Si5Ge (P-3m1): strain along [0001] under uniaxial stress required for a target mean nearest-neighbour distance

For Si5Ge (P-3m1), the strain along [0001] under uniaxial stress giving a mean nearest-neighbour distance of 2.370 Å within 0.001 Å is sought by calculation (Tersoff, LAMMPS). The calculations can be done at -2, -1, 0, +1 and +2 % and at no other settings.

The first calculation, at 0 %, yields 2.363 Å. Current value: too low. Since stretching a crystal usually moves its atoms apart, the next setting is +2 %. Result: 2.373 Å. From a linear estimate through the last two points, the target lies at about +1.4 %. The nearest setting available is +1 %, which gives 2.370 Å. The target was 2.370 Å, and this result is within tolerance. Done.